Using UPET and PET-OMat-S, the transverse speed of sound of 11 crystals that contain gallium is calculated candidate by candidate until one reaches 2.84 km/s within 0.10 km/s.

From earlier calculations we already have the volume per atom for every candidate:

```
candidate     structure  volume per atom (Å³)
Ga5As4N            Imm2                  20.9
Sc4GaB2N7            Cm                  11.7
Al5GaSb3As2P         Pm                  26.2
Al3Ga2InAs5P         Cm                  24.1
Ga5InP6            P3m1                  21.8
Ga2InAs2P         I-4m2                  24.6
Sc2AlGaN4            Cm                  10.4
Al4GaHgSe8        F-43m                  23.5
ScGa5N6           P-4m2                  12.2
ScGa2N3            P3m1                  12.7
Sc2AlGaN4          Pmmm                  10.5
```

Since earlier results for crystals that contain gallium show that a larger volume per atom mostly comes with a lower transverse speed of sound, the volume per atom serves as a guide.

For Sc2AlGaN4 (Pmmm), the first candidate, the result is 5.52 km/s. To bring the value down, Al5GaSb3As2P is calculated (volume per atom 26.2 Å³, larger): 2.92 km/s. That result matches the target of 2.84 km/s, and the search stops after two runs.